Mean nearest-neighbour distance of Li2S (antifluorite) as a function of share of S replaced by Se

For Li2S (antifluorite), which share of S replaced by Se gives a mean nearest-neighbour distance of 2.60 Å? Within 0.01 Å is close enough. Calculations with MACE-MPA-0 in MACE will tell. The available settings are 0, 25, 50, 75 and 100 %. No others can be run.

To begin, we take 0 %. This yields 2.48 Å. The first setting was the outermost one available. Its value was too low. So the remaining choices all lie on one side. We try 25 % next and obtain 2.51 Å. The change was in the right direction but too small. At 50 %, further along, we get 2.53 Å. That step went the right way but not far enough. We go further, to 75 %. This gives 2.55 Å. Closer, but not there yet. Going further, to 100 %, gives 2.62 Å. The search ends without a match. Results for the neighbouring settings 75 % and 100 % bracket 2.60 Å, but neither is close enough. We keep 100 %, which gives 2.62 Å. A straight line between them meets the target near 93 %.